The question is at which thickness of a film with (001) faces the mean nearest-neighbour distance of Ir (fcc) reaches 2.58 Å, within 0.01 Å. I answer it with MACE-MPA-0 calculations in MACE 0.3.16. For this check, calculations are possible at 3.8, 7.7, 11.5 and 15.3 Å only, and I cannot add intermediate settings.

A first calculation at 15.3 Å yields 2.68 Å. The first run was at the end of the setting range, and its value was too high. With only one direction left, I moved to 11.5 Å, which gave 2.67 Å.

The direction was right, but the step was too short. The next run is at 7.7 Å, with 2.64 Å. That step went the right way but not far enough, so I moved on to 3.8 Å. It gives 2.58 Å. That meets the target within tolerance. I ended the search after four runs.